**Finding the pressure that gives GaInSe2 (R3m) a target density**

The goal is a density of 5.801 g/cm³, within 0.040 g/cm³, for GaInSe2 (R3m), and the setting we vary is the pressure. All runs use rVV10 in the unnamed plane-wave code. Only the settings 0, 2, 4 and 6 GPa are available for runs, so the search is limited to these.

The first run, at 0 GPa, gives 5.075 g/cm³. Our current value is too low. Physics points the way here: pressure raises the density. Following that, we moved to 4 GPa and obtained 5.607 g/cm³. A linear estimate based on the last two runs suggests about 5.5 GPa, so the next run is at 6 GPa, which comes out at 5.805 g/cm³. With that, the result sits within the tolerance of the target, and the search closes after three runs.